For BaTe (rock salt), the pressure is sought at which the density comes to 5.55 g/cm³, within 0.01 g/cm³. Each run is a calculation with PBEsol in SIESTA. The set of settings at which calculations were possible is limited to 0, 0.5, 1 and 2 GPa.

A first run is made at 0 GPa, giving 5.26 g/cm³. The value obtained so far is too low. Since pressure raises the density, the next run uses 1 GPa, which gives 5.41 g/cm³. The last two results, joined by a straight line, indicate a setting of about 1.93 GPa. The next run uses the closest available value, 2 GPa, and gives 5.55 g/cm³. Since this agrees with the target of 5.55 g/cm³ to within the tolerance, the search concludes after three runs.